Calculations with PBEsol in VASP were used to find at which biaxial strain in the (010) plane the density of GeSnSb4Se8 (Cm) came to 5.78 g/cm³, within 0.03 g/cm³. The settings open to the runs were limited to -3, -1.5, 0, +1.5 and +3 %.

The first run, at -3 %, gave 6.08 g/cm³. At this point the result was too high. It is known that stretching a crystal usually lowers its density, so the search moved to 0 %. This gave 5.76 g/cm³. The result matched the target of 5.78 g/cm³ within the tolerance, and no further runs were made. Exactly 5.78 g/cm³ would have been reached at about -0.19 %, interpolating between the runs.